For Al6Sb2P3N (P3m1), the goal is a density of 3.24 g/cm³ within 0.01 g/cm³, and the pressure that gives it is sought through PBE calculations in VASP 6.6.1. Only the settings 0, 1.5, 3, 4.5 and 6 GPa were available for the runs.

The search begins at 6 GPa, with a result of 3.51 g/cm³. It is known that pressure raises the density. With the current value too high, this points to 3 GPa, and the result there is 3.38 g/cm³. The last two runs, joined by a straight line, point to about -0.2 GPa. The run is made at 0 GPa, the nearest available setting, with a result of 3.24 g/cm³. With this value inside the tolerance, the search stops after three runs.